### Which biaxial strain in its plane gives WTe2 (single layer) the wanted maximum zone-centre phonon frequency without LO shift

This search looks for the biaxial strain in its plane at which the maximum zone-centre phonon frequency without LO shift of WTe2 (single layer) comes to 233.5 cm⁻¹, within 0.5 cm⁻¹, using WC in SIESTA 5.4.2. We can run calculations only at 0, +1, +2 and +3 %.

We start at 0 % and obtain 244.2 cm⁻¹. The first run uses a setting at the end of the available range and gives a value that is too high. Only settings on one side remain, so the next run uses +1 %, which gives 241.3 cm⁻¹.

From a linear estimate on the last two points, the target lies at about +3.7 %. The run at the nearest setting, +3 %, gives 233.4 cm⁻¹. The target of 233.5 cm⁻¹ is met within the tolerance, so no further run is needed.